We want a mean nearest-neighbour distance of 2.8864 Å for NaBr (rock salt), within 0.0050 Å. The setting to change is the thickness of a film with (110) faces. All runs are PET-MAD-S 1.6+D3(BJ) calculations in UPET 0.3.1. The choice is limited to 4.2, 8.4, 12.5 and 16.7 Å. A run at a setting in between is not possible.

At 4.2 Å, the first run gives 2.7989 Å. We started at an extreme setting. The value there is too low. This leaves settings on one side only. Next comes 8.4 Å, with a result of 2.8615 Å. The step helped, but too little. A run further on, at 12.5 Å, gives 2.8890 Å. This is close enough to 2.8864 Å. The search ends after three runs.